# Locating the strain along [010] under uniaxial stress at which Ti2Ta3C5 (C2/m) reaches a set volume per atom

For Ti2Ta3C5 (C2/m), we look for the strain along [010] under uniaxial stress at which the volume per atom equals 10.890 Å³ to within 0.010 Å³. Each run uses r2SCAN in VASP 6.6.1. Only the settings -1.5, -0.75, 0, +0.75 and +1.5 % can be computed, and the search is restricted to them.

A first run at 0 % yields 10.781 Å³. So far the result is too low. It is known that stretching a crystal usually gives it more volume. This points to +1.5 % as the next setting, which yields 10.895 Å³. This is within the tolerance, so the search stops here. By interpolation, the setting for exactly 10.890 Å³ lies near +1.434 %.